### A search among crystals that contain yttrium for a chosen volume per atom

Calculations with PBE in VASP were made one candidate at a time to find which of 10 crystals that contain yttrium had a volume per atom of 12.1 Å³, with a tolerance of 0.6 Å³. Already known for all candidates was the mean atomic mass, as shown in the following table.

```
candidate           structure  mean atomic mass (u)
Ba2YInTe5              Cmc2_1                124.04
GdYO2                     R3m                 69.54
La9Y2In9Fe4              Cmmm                111.87
LaYScSbO6                  R3                 49.05
YScGaN3                  I4mm                 40.93
YFe10Ge2                 Immm                 60.97
Y2Sc3AlN6                  C2                 35.31
Y5InFe5                  Cmcm                 76.23
YCr2Fe4Ge6               Cmcm                 65.54
YFeO3        cubic perovskite                 38.55
```

The selection was guided by earlier results for crystals that contain yttrium, in which the volume per atom was mostly larger where the mean atomic mass was higher.

A first calculation, for LaYScSbO6, gave a volume per atom of 15.0 Å³. Since the result was too high, the search moved to YFeO3, a crystal with a lower mean atomic mass of 38.55 u. Its value was 10.8 Å³. A straight line through the two most recent results met the target at a mean atomic mass of about 41.80 u. Since YScGaN3 came nearest with 40.93 u, it was taken next and gave 12.5 Å³. It was thus the crystal that had been looked for, with a result matching the target of 12.1 Å³.